## Target minimum direct gap for WO3 (P4/ncc): search over thickness of a film with (100) faces

The aim is to find the thickness of a film with (100) faces at which the minimum direct gap of WO3 (P4/ncc) reaches 1.3 eV, within 0.1 eV. This is determined by calculations with PBE in GPAW. Calculations are available only at the following settings: 5.3, 8, 10.7 and 13.4 Å.

Run 1 is made at 5.3 Å and gives 2.6 eV. The first run used the extreme setting at one end of the available range, and its value was already too high. Only settings on one side of it could therefore bring the value down, and the next run used 10.7 Å, which gave 1.3 eV. The result agrees with the target of 1.3 eV within the tolerance, so no further runs were made.